Which of 10 crystals that contain bismuth has a volume per atom of 23.71 Å³, within 0.70 Å³? The volume per atom is calculated for one candidate at a time with PET-MAD-S 1.6 in UPET.

The following table gives the mean atomic mass, already known, for each candidate.

| candidate | structure | mean atomic mass (u) |
|---|---|---|
| Bi2Se | P-3m1 | 166 |
| Ga4Bi3Sb | P-43m | 128 |
| Ga2BiAs | P-4m2 | 106 |
| Ga2BiN3 | Cm | 65 |
| KNb2BiO6 | P4/mmm | 53 |
| Pd2GeBi | Cm | 124 |
| NaBiS2 | R-3m | 74 |
| La3Pt3Bi4 | I-43d | 184 |
| Ga4Bi2SbP | I-42m | 106 |
| In3Au7Sn2Bi3 | P3m1 | 173 |

Earlier calculations on crystals that contain bismuth show mean atomic masses and volumes per atom rising mostly together: a higher mean atomic mass tends to come with a larger volume per atom. The search relies on this. For KNb2BiO6, the first candidate, the calculated volume per atom is 13.01 Å³. The last result is below the target, so Ga4Bi3Sb follows, whose mean atomic mass of 128 u is higher. It yields 31.34 Å³. This is too high, so the next candidate has a lower mean atomic mass: NaBiS2, at 74 u. It gives 23.99 Å³. That matches the target of 23.71 Å³, and the search among the crystals stops here.